**Matching a required density within a set of crystals of space group Pmm2**

Among 11 crystals of space group Pmm2, one with a density of 11.058 g/cm³ (within 0.300 g/cm³) is sought. Candidates are calculated one after the other with PBE in CP2K.

The following table lists the mean atomic mass of the candidates, which is known beforehand.

```
candidate  mean atomic mass (u)
SiGe3O8                   31.16
TaNbSiGe                  93.64
Ba2HgGeO5                 69.76
Si4Sn3C                   60.06
HfW2GeO10                 55.63
Nb3Al2W3                 110.53
CaPbPI                   101.29
Ta3Nb3Sn2                132.37
TiTaC2                    63.21
BaZr2PbO6                 62.30
NbCrSiC                   46.25
```

For crystals of space group Pmm2, earlier results show that a higher mean atomic mass mostly goes with a higher density. This was used to guide the choice.

Ba2HgGeO5 was calculated first and gives 6.326 g/cm³. To bring the result up, Nb3Al2W3 was tried, having a higher mean atomic mass of 110.53 u. It gives 11.121 g/cm³. With the target of 11.058 g/cm³ matched within tolerance, the search ends at this crystal after two runs.